Finding the share of Ta replaced by Nb that gives Ta3Al2W3 (R32) a chosen density

At what share of Ta replaced by Nb does the density of Ta3Al2W3 (R32) reach 11.410 g/cm³, to within 0.200 g/cm³? We answer this with calculations using PET-OMAD-S in UPET. Calculations can only be run at the following settings: 0, 33.3, 66.7 and 100 %.

The first calculation is made at 33.3 % and gives 13.693 g/cm³.
The result is above the target. To find which way to go, we make a second run at 100 %, which gives 11.434 g/cm³.
This result is close enough to the target, so no further runs are needed.